At which biaxial strain in the (001) plane does the maximum zone-centre phonon frequency without LO shift of GaN (zinc blende) come to 530.40 cm⁻¹, within 0.70 cm⁻¹? Calculations with PBEsol in VASP are used to answer this. Calculations are available only at the following settings: 0, +0.8, +1.6 and +2.4 %.

Starting at 0 %, the result is 534.36 cm⁻¹.

With the first value too high at an end of the available range, all remaining settings lie on one side of it. Next comes +1.6 %, at which the result is 525.74 cm⁻¹.

Drawing a straight line through the last two results gives about +0.74 % for the target. The run is made at +0.8 %, the nearest available setting, and yields 530.37 cm⁻¹.

As this falls within the tolerance, the search is complete.